Calculations with PBEsol in VASP are used to find the pressure for which AgCl (rock salt) attains a volume per atom of 20.0 Å³, to within 0.1 Å³. The settings considered here are restricted to 0, 1.5, 3 and 6 GPa.

An initial run is made at 0 GPa and results in 20.2 Å³. It is known that pressure lowers the volume per atom. With the current value too high, the calculation was therefore repeated at 3 GPa, which yielded 19.3 Å³. The results at 0 GPa and 3 GPa enclose the target. A run at 1.5 GPa, between the two, gives 19.7 Å³. The target of 20.0 Å³ lies between the results for the neighbouring settings 0 GPa and 1.5 GPa, but neither result falls within the tolerance. The closest is 0 GPa, with 20.2 Å³. Linear interpolation between the two results places the target at about 0.6 GPa.